Search over biaxial strain in the (001) plane for a target density in MnCoB4 (Pmm2)

This report covers a search for the biaxial strain in the (001) plane that gives MnCoB4 (Pmm2) a density of 5.602 g/cm³ within 0.020 g/cm³, based on PBEsol calculations in CP2K. Runs can only be made at the following settings: -1.2, 0, +1.2 and +2.4 %.

Starting at 0 %, the result is 5.716 g/cm³.

The result so far is too high, and stretching a crystal usually lowers its density. On that basis the search continues with +1.2 %, which returns 5.602 g/cm³. This agrees with the target within tolerance, which ends the search.